## Search over biaxial strain in the (0001) plane for a set in-plane stress in Li2TaNbO6 (R-3)

The aim is to find the biaxial strain in the (0001) plane at which the in-plane stress of Li2TaNbO6 (R-3) reaches −3.2 GPa, to within 0.6 GPa. Calculations with PBEsol in Quantum ESPRESSO are used for this. Calculations are restricted to -2.4, -1.2, +1.2 and +2.4 %, with no values in between.

The first run, at −2.4 %, gives −6.3 GPa.

With the result too low and given that more stretching needs more tensile stress, the search moves to +1.2 %: 2.9 GPa.

By a linear estimate the target lies at about −1.2 %. The nearest setting is −1.2 %, and it returns −3.0 GPa.

This is within the tolerance, so the search ends.